**Searching crystals of space group P2/m for a chosen Debye temperature**

Among 14 crystals of space group P2/m, we look for one with a Debye temperature of 341.98 K, within 10.00 K. We calculate candidates one by one with MACE-MPA-0 in MACE.

Previous calculations supply the volume per atom for all candidates, which the table shows.

| candidate | volume per atom (Å³) |
|---|---|
| GaInCu2O4 | 12.9 |
| MnFeCoNi | 11.2 |
| CoRu | 12.5 |
| NiPtRu2 | 13.7 |
| Ni2Pt3Ru5 | 13.9 |
| NbMo | 16.9 |
| Pb4TeSeSO | 28.3 |
| BaZrAl4Si2Ge2 | 21.4 |
| MnFe2Ni | 11.4 |
| Al5Cu | 15.5 |
| Hf2TiCrN4 | 10.4 |
| SiSn3O8 | 11.4 |
| Co3NiTe4 | 18.0 |
| HfTiNb2N4 | 10.8 |

The choice follows a trend seen in earlier results for crystals of space group P2/m. Those with a larger volume per atom mostly have a lower Debye temperature.

First we calculate MnFeCoNi, which gives a Debye temperature of 485.70 K. The value is too high. Next comes NbMo, whose volume per atom of 16.9 Å³ is larger, and it gives 348.88 K. That value matches the target, 341.98 K, and the search ends after two runs.